The target is an ionisation energy of 8.08 eV for AlCl3 (single layer), within 0.01 eV. The setting to vary is the biaxial strain in its plane. Each run uses PBE in VASP. The search is limited to the settings 0, +1, +2 and +3 %.

First run: at 0 %, the value is 7.95 eV.

An extreme setting was tried first. The value there is too low. Only one direction is left open. Setting +1 % is run next. It yields 7.99 eV.

A straight line through the last two runs reaches the target at about +3.2 %. The nearest available setting is +3 %. It gives 8.08 eV.

This is within the tolerance. The search ends.